### Searching crystals that contain zirconium for a given Fermi velocity

The question is which of 10 crystals that contain zirconium reaches a Fermi velocity of 5.8 ×10⁵ m/s, give or take 0.1 ×10⁵ m/s. Each candidate gets its own PW91 calculation in GPAW. The geometries come from an earlier relaxation with PBEsol.

Here's the mean atomic mass of each candidate, which we already know:

```
candidate  structure  mean atomic mass (u)
ZrWC2          P-6m2                 74.77
ZrTiN2        P4/mmm                 41.78
ZrMoN2        P4/mmm                 53.80
ZrCu          P4/nmm                 77.39
ZrMoN2         P-3m1                 53.80
ZrHf         WC type                134.86
ZrCu       CsCl type                 77.39
ZrC        rock salt                 51.62
ZrCrN2        P4/mmm                 42.81
ZrAg          P4/nmm                 99.55
```

Looking at earlier results for crystals that contain zirconium, we see that a higher mean atomic mass usually comes with a lower Fermi velocity. That tells us where to look. Starting with ZrCu (CsCl type), the result is 3.1 ×10⁵ m/s. Since the result is below the target, we pick ZrTiN2 with its lower mean atomic mass of 41.78 u. That gives 7.4 ×10⁵ m/s. The value being too high, the search turns to ZrWC2, which has a higher mean atomic mass (74.77 u). Its calculated value is 3.1 ×10⁵ m/s. This is too low. A crystal with a lower mean atomic mass is next. This is ZrCrN2, with a mean atomic mass of 42.81 u. It gives 5.8 ×10⁵ m/s. That's within the tolerance of the target, so we have found our crystal.